Which of the crystals of four elements has the wanted effective electron mass

We are looking for a crystal among 14 crystals of four elements whose effective electron mass is 0.89 mₑ, give or take 0.03 mₑ. Each candidate is calculated separately with r2SCAN+D3(BJ)-ATM in the unnamed plane-wave code. We did not relax the structures with the same method. They had already been relaxed with PBE.

Here are the band gaps of the candidates, all from earlier calculations.

| candidate | band gap (eV) |
|---|---|
| TaSbP4O10 (Pc) | 1.920 |
| Mg2Zn3CdO6 (C2) | 1.578 |
| Al2Ga3AsP4 (R3m) | 1.647 |
| In8TeSeS6 (Cm) | 1.556 |
| Cs9K3In2As6 (Pm) | 0.730 |
| MgAlInO4 (R3m) | 3.062 |
| MgZn3Cd2O6 (C2) | 0.953 |
| Cs7K5In2As6 (Pm) | 0.759 |
| Ba3BAsO3 (P6_3/mmc) | 1.842 |
| AlGaIn3P5 (Pm) | 1.135 |
| Al2GaIn2P5 (Pm) | 1.598 |
| Cs3K9In2As6 (Pm) | 0.540 |
| Sr3BAsO3 (P6_3/mmc) | 2.397 |
| Ca3BAsO3 (P6_3/mmc) | 2.746 |

Earlier results for crystals of four elements show that those with a larger band gap mostly have a larger effective electron mass. We use this to guide the choice.

1. The first candidate is Cs9K3In2As6, and its effective electron mass comes out as 0.23 mₑ.
2. Since the result is too low, the next candidate should have a larger band gap. We take Ba3BAsO3 (1.842 eV) and get 0.89 mₑ.

With this result, the crystal we were after has been found.